**Search over thickness of a film with (010) faces for a set minimum direct gap in Mg2SeS (Pmmn)**

The target is a minimum direct gap of 3.20 eV for Mg2SeS (Pmmn), with a tolerance of 0.02 eV. The setting varied is thickness of a film with (010) faces. Each run is an SCAN calculation in VASP. PBEsol was used for the preceding structure relaxation. The choice of setting is limited to 5.3, 10.6, 16 and 21.3 Å.

At 21.3 Å, the first result is 2.81 eV. The first run sat at the edge of the available settings. It came out too low. Settings on only one side are left to try. The run with 10.6 Å gives 3.11 eV. The direction was right, the distance too short. A run at 5.3 Å gives 3.19 eV. That is within the allowed distance from 3.20 eV. The search is complete.